Which of the crystals that contain antimony has the wanted volume per atom

Among 9 crystals that contain antimony, we look for one with a volume per atom of 30.70 Å³, to within 0.40 Å³. Each candidate is calculated in turn with PBE, using the unnamed code. The mean atomic mass is already known for each candidate, as listed below.

| candidate | mean atomic mass (u) |
|---|---|
| NiSb (rock salt) | 90.23 |
| GaRe2Sb3 (P-6m2) | 134.57 |
| AlIn3Sb2 (P6/mmm) | 102.49 |
| CuSb (rock salt) | 92.65 |
| AlGa2Sb3 (P4mm) | 88.62 |
| In4Sb (Cmmm) | 116.21 |
| SbTe2O (P6/mmm) | 98.24 |
| GaSb2 (I4/mmm) | 104.41 |
| Ga3SbN2 (P6/mmm) | 59.82 |

For crystals that contain antimony, earlier results suggest that where the mean atomic mass is higher, the volume per atom is mostly larger as well. That points us toward the next candidate. The first candidate is AlGa2Sb3, and its volume per atom comes out as 24.34 Å³. Since the value is too low, we pick a candidate with a higher mean atomic mass. That is GaSb2, at 104.41 u, which yields 25.91 Å³. The value falls short, so we go to In4Sb, whose mean atomic mass of 116.21 u is higher. We obtain 30.79 Å³. At 30.79 Å³, In4Sb lies within the tolerance, so the search ends after three runs.